Which pressure gives MgO (rock salt) a minimum direct gap of 4.352 eV, within 0.010 eV? We answer this with PBE calculations in CP2K. Here the calculation accepts only a few settings, namely 0, 1.5, 3 and 4.5 GPa.

At 0 GPa, our first run yields 4.081 eV. Our first choice is the setting at one end of the range, and the result is too low. Only one side is left to search. We continue with 3 GPa, which gives 4.265 eV. The last two runs, joined by a straight line, put the target at about 4.4 GPa. We take 4.5 GPa as the nearest setting and find 4.353 eV. With this value inside the tolerance, the search is complete after three runs.